### Adjusting biaxial strain in the (110) plane to obtain a given density for La2NiO4 (I4/mmm)

This section determines the biaxial strain in the (110) plane at which La2NiO4 (I4/mmm) attains a density of 7.152 g/cm³, within 0.020 g/cm³, using PBEsol calculations carried out in VASP. Calculations are available at -2.4, -1.2, 0, +1.2 and +2.4 % and at no other settings.

Starting at 0 % gives a value of 7.322 g/cm³.

It is known that stretching a crystal usually lowers its density. Given a value that is too high, the search turns to +2.4 %, where the result is 7.164 g/cm³.

Here the result agrees with the target of 7.152 g/cm³ to within the tolerance, and the search closes after two runs.